## Share of Hf replaced by Zr required for a target lattice parameter a in HfO2 (Pca2_1)

To find at which share of Hf replaced by Zr the lattice parameter a of HfO2 (Pca2_1) comes to 5.251 Å, within 0.002 Å, we ran calculations with PBEsol in SIESTA 5.4.2. The available settings are limited to 0, 25, 50, 75 and 100 %, and no runs are possible between or beyond them.

Starting at 0 %, the calculation gives 5.218 Å. The starting setting sat at the edge of what is available, and the value it produced is too low. That leaves only settings on one side. Running 25 % next gives 5.229 Å. The straight line through the last two points crosses the target at about 75 %. Running at 75 %, the closest available setting, gives 5.251 Å. This is within the tolerance, so the search ends here after three runs.